We want a density of 5.687 g/cm³ for AlAgTe2 (Pm), within 0.004 g/cm³. The setting to change is the strain along [100] under uniaxial stress. All runs are PET-OMat-S calculations in UPET 0.3.1. We can only run the calculation at -1.5, 0, +1.5 and +3 %. No other settings are available.

At +1.5 %, the first run gives 5.657 g/cm³.

So far the result is too low. Because stretching a crystal usually lowers its density, the next setting is -1.5 %. It gives 5.711 g/cm³.

A straight line through the last two runs reaches the target at about -0.2 %. The nearest available setting is 0 %. It gives 5.687 g/cm³.

It is within the tolerance. So three runs were enough to reach the target.

The runs are summed up in the table that follows. They appear in the order in which they were made.

<table>
<tr><th>strain (%)</th><th>density (g/cm³)</th></tr>
<tr><td>1.5</td><td>5.657</td></tr>
<tr><td>-1.5</td><td>5.711</td></tr>
<tr><td>0</td><td>5.687</td></tr>
</table>